### Dependence of the in-plane stress of MgSe (zinc blende) on biaxial strain in the (001) plane

This section determines the biaxial strain in the (001) plane at which the in-plane stress of MgSe (zinc blende) reaches 0.66 GPa, within 0.10 GPa, using r2SCAN calculations in VASP 6.6.1. Runs can be carried out at -3, -1.5, +1.5 and +3 %, and at no other setting.

The opening run is made at −3 % and gives −1.64 GPa. Physical reasoning fixes the next step. The present value is too low, and more stretching needs more tensile stress, so the search continues with +1.5 %, giving 0.67 GPa. With the result inside the tolerance, the search is complete after two runs.